The target was an ionisation energy of 6.54 eV, within 0.06 eV, among 12 films that contain cadmium. Each candidate was calculated separately with LDA in SIESTA.

Values of the band gap, taken from earlier calculations, were available for all candidates and are listed below.

| candidate | crystal structure | film | band gap (eV) |
|---|---|---|---|
| Cd2TeS(110) | – | 9 Å, S at the surface | 1.1 |
| Zn2CdHg3Te6(010) | Cm | 13.4 Å | 1.2 |
| CdGe2Te3(11-20) | – | 13 Å, Cd at the surface | 0.5 |
| Cd2TeSe(100) | Pmn2_1 | 8.9 Å | 1.5 |
| ZnCd2Te2S(010) | Imm2 | 6.5 Å | 1.0 |
| Zn2CdSe3(11-20) | P3m1 | 4.0 Å | 2.5 |
| SrCdF4(11-20) | R-3m | 7.9 Å | 4.1 |
| Cd3Br4F2(100) | I4/mmm | 4.0 Å | 1.6 |
| CdSnAs2(11-20) | R-3m | 4.0 Å | 1.0 |
| Cd2SnO4(010) | Pbam | 5.0 Å | 0.9 |
| CdHgSeS(11-20) | P3m1 | 4.2 Å | 2.1 |
| CdSe(110) | zinc blende | 10.8 Å | 1.3 |

In earlier results for films that contain cadmium, those with a larger band gap had mostly shown a higher ionisation energy. The candidates were selected on this basis.

First, Zn2CdHg3Te6(010) was calculated, giving 5.23 eV. A result that low called for a larger band gap. The next candidate, SrCdF4(11-20), with a band gap of 4.1 eV, gave 6.77 eV. The result exceeded the target, and Zn2CdSe3(11-20), whose band gap was 2.5 eV, was chosen for its smaller band gap. It gave 6.06 eV. The search was stopped at this point. Judged by the results and by the rule behind the search, the crystal sought should have had a band gap from 2.5 eV to 4.1 eV. None of the untried candidates lay within these bounds. The closest value recorded, 6.77 eV, belonged to SrCdF4(11-20).